Which of 11 sheets that contain zirconium has an ionisation energy of 5.474 eV, within 0.050 eV, is settled here by calculating the candidates one after another with PBE+D3(BJ) in the unnamed plane-wave code.

The table below lists the band gap of each candidate, taken from earlier calculations.

\begin{tabular}{lrr}
\hline
candidate & form & band gap (eV) \\
\hline
ZrHf2Se6 & 4 layers & 0.280 \\
Zr3Hf2S10 & 2 layers & 1.026 \\
ZrHf2Te2S4 & 2 layers & 0.283 \\
ZrHfSn2S8 & single layer & 1.311 \\
ZrSnS4 & 2 layers & 0.214 \\
ZrHf2S6 & 2 layers & 1.061 \\
Zr2TiSnN4Cl4 & 2 layers & 1.347 \\
ZrSeS & single layer & 0.465 \\
ZrHfS4 & single layer & 1.100 \\
ZrSe3 & single layer & 0.291 \\
ZrTiSnSe6 & single layer & 0.208 \\
\hline
\end{tabular}

As earlier results for sheets that contain zirconium show, those with a larger band gap tend to have a higher ionisation energy, which serves as a guide in choosing candidates.

1. The first candidate is Zr3Hf2S10, with an ionisation energy of 6.351 eV.
2. To bring the value down, the next candidate is ZrHf2Se6, whose band gap is smaller at 0.280 eV. The result is 5.442 eV.

This crystal is therefore the one that was sought.